We want to find the pressure at which MoB2 (P6/mmm) has a density of 7.765 g/cm³, allowing 0.020 g/cm³ either way. Each run is a calculation with PBE in GPAW 26.7.0. Runs are available at 0, 4, 8, 12 and 16 GPa and at no other settings.

A first calculation at 4 GPa yields 7.491 g/cm³. It helps to recall that pressure raises the density. With the value too low, this points us toward 8 GPa, which gives 7.584 g/cm³. The straight line through our last two points crosses the target near 15.8 GPa. Running at 16 GPa, the closest setting, gives 7.760 g/cm³. This is within the tolerance of the target, so the search ends here after three runs.